At which strain along [100] under uniaxial stress does the minimum direct gap of SiC3 (Imm2) reach 1.548 eV, within 0.010 eV? We answer this with GFN1-xTB calculations in tblite 0.8.0. We pick the answer from 0, +1, +2 and +3 %, because those are the only settings we can run.

The first run, at +1 %, gives 1.468 eV. The value is too low. With only one run we cannot tell the direction, so a second run at +3 % follows and gives 1.602 eV.

The linear estimate from the last two runs points to about +2.2 %, so we run the nearest setting, +2 %, and get 1.546 eV. With this result inside the tolerance, the search is complete.